# Adjusting biaxial strain in the (0001) plane to reach a set minimum direct gap for MgCd3Hg3Te7 (R3m)

Search over the biaxial strain in the (0001) plane for MgCd3Hg3Te7 (R3m), target minimum direct gap 0.429 eV, tolerance 0.004 eV. Method RPBE, program SIESTA. Before these calculations, each structure was relaxed with PBEsol. Only the following settings are open for runs: -1, 0, +1 and +2 %.

Starting at −1 %, the result is 0.442 eV.

The starting setting was the end of the available range, and its value was too high. The search can move in one direction only. Next: 0 %, giving 0.421 eV. Between −1 % and 0 % there is no further setting, and the target 0.429 eV lies between their results without either being within tolerance. Nearest result: 0.421 eV, from 0 %. Estimated crossing by straight line: about −0.4 %.